### Finding the share of Nb replaced by Hf at which NbMoN2 (P-6m2) reaches a target density of states near the Fermi level

To locate the share of Nb replaced by Hf at which NbMoN2 (P-6m2) attains a density of states near the Fermi level of 0.285 states/eV per atom within 0.002 states/eV per atom, we performed PBEsol calculations in VASP at several settings. Runs are available at 0, 33.3, 66.7 and 100 % and at no other setting.

The first run, at 33.3 %, gives 0.350 states/eV per atom. This value is too high, and since a single run does not show which way to go, a second run is made at 0 %. It gives 0.409 states/eV per atom. A straight line through the last two runs reaches the target at about 70 %. The nearest available setting is 66.7 %, and there the calculation gives 0.290 states/eV per atom. Since the previous step was in the right direction but too short, we proceed to 100 %, where the result is 0.284 states/eV per atom. The run at 100 % gives 0.284 states/eV per atom, which is within the tolerance, so the search is complete after four runs.